Which of 14 crystals of three elements has a band gap of 2.10 eV, within 0.10 eV? We calculate the band gap with PBEsol in PySCF 2.15.1, one candidate at a time. The crystal structures had been relaxed beforehand with PBE.

The table below lists the mean atomic mass of each candidate, which is already known.

```
candidate  structure  mean atomic mass (u)
Al2SbAs          R3m                  62.7
GdHgPb      P6_3/mmc                 188.3
BaTiO3           R3m                  46.6
LuTiSi        P4/nmm                  83.6
ZnHgS2          P3m1                  82.5
Hf3Si3N8         P-6                  52.3
CdPbTe2       Pmn2_1                 143.7
AlB5P6            Cm                  22.2
Y3SbC          Pm-3m                  80.1
Zr3Si3N8         P-6                  33.6
Sc2GaN3         P3m1                  33.6
BaCd2P2        P-3m1                  84.8
Cs2GeCl6       Fm-3m                  61.2
ZrTiO4      P2_12_12                  33.8
```

We can use what earlier results tell us about crystals of three elements. In these, the ones with a higher mean atomic mass mostly have a smaller band gap, and this steers the search.

We begin with ZrTiO4, which gives 2.60 eV.

Too high. The next candidate should have a higher mean atomic mass, so we pick Hf3Si3N8, with 52.3 u, and get 2.27 eV.

Drawing a straight line through the last two results, we expect the target near a mean atomic mass of 61.8 u. The closest remaining candidate is Cs2GeCl6, at 61.2 u, which gives 2.13 eV.

So this crystal is the one we were searching for, and we can stop here.